Crystals that contain hydrogen screened for a target Young's modulus

There are 9 crystals that contain hydrogen to choose from. The aim is a Young's modulus of 151 GPa, within 6 GPa. Candidates are calculated one after the other with PBE in VASP 6.6.1.

The table below gives the volume per atom of each candidate, taken from earlier calculations.

| candidate | volume per atom (Å³) |
|---|---|
| Ca2RuH6 (Fm-3m) | 10.4 |
| Na2HCl (R-3m) | 19.0 |
| LiNi3H4 (Pm-3m) | 6.4 |
| LuHO2 (Pmn2_1) | 11.2 |
| Al3GaH12 (R-3m) | 11.9 |
| Sr4H4BrCl3 (I4mm) | 20.6 |
| LaH2Cl (P6/mmm) | 21.0 |
| KNaHI (P4mm) | 32.8 |
| CsRbH2 (R-3m) | 30.4 |

The choice is guided by a trend. For crystals that contain hydrogen, those with a larger volume per atom mostly show a lower Young's modulus.

The first candidate is Sr4H4BrCl3. Its Young's modulus comes out as 52 GPa. Too low. We move to a smaller volume per atom and select LiNi3H4, with 6.4 Å³. There the value is 181 GPa. A straight line through the two latest results suggests a volume per atom of about 9.7 Å³. Since Ca2RuH6 lies nearest, at 10.4 Å³, it is calculated next. The value is 100 GPa. This search closes without a result after three runs. Its guiding rule and the values found so far point to a volume per atom above 6.4 Å³ and below 10.4 Å³. No candidate left untried lies in that window. The best approach was 181 GPa, for LiNi3H4.